A defect formation energy of 2.750 eV, within 0.070 eV, is the target for a search among 8 selenium vacancies. The calculations use r2SCAN+rVV10 in VASP, one candidate after another.

The table gives the maximum shift of a host atom of the candidates, known from earlier calculations.

| candidate | crystal structure | defect | max. shift of a host atom (Å) |
|---|---|---|---|
| WSeS | P6_3mc | Se vacancy, cell of 23 atoms | 0.1 |
| NbW2MoSe8 | Pmm2 | Se vacancy (next to 1 Mo and 2 W), cell of 23 atoms | 0.1 |
| TaW2MoSe8 | Pmm2 | Se vacancy (site 3 of 4), cell of 23 atoms | 0.2 |
| PtSnSe4 | P2/m | Se vacancy (next to 1 Pt and 2 Sn), cell of 23 atoms | 0.7 |
| Ge7SnSe7S | Pm | Se vacancy (site 4 of 7), cell of 31 atoms | 0.9 |
| NbW3Se8 | Pmm2 | Se vacancy (site 4 of 4), cell of 23 atoms | 0.3 |
| TiMo3Se4S4 | Pmm2 | Se vacancy (next to 1 Mo and 2 Ti), cell of 23 atoms | 0.4 |
| Mo2TeSe3 | P3m1 | Se vacancy (site 1 of 3), cell of 23 atoms | 0.0 |

Earlier results for selenium vacancies show that those with a larger maximum shift of a host atom mostly have a lower defect formation energy. This guides the choice among the candidates.

1. Starting with the Se vacancy in Ge7SnSe7S, the result is 1.642 eV.
2. Too low, so the search moves to a smaller maximum shift of a host atom. The choice is the Se vacancy in TiMo3Se4S4, with 0.4 Å, which gives 1.793 eV.
3. The value is too low. With a smaller maximum shift of a host atom of 0.1 Å, the Se vacancy in WSeS is next and gives 3.030 eV.
4. The last two results, joined by a straight line, call for a maximum shift of a host atom near 0.2 Å. Among those left, the Se vacancy in TaW2MoSe8 (0.2 Å) is closest. It gives 2.736 eV.

At 2.736 eV, the Se vacancy in TaW2MoSe8 reaches the target of 2.750 eV, after four runs.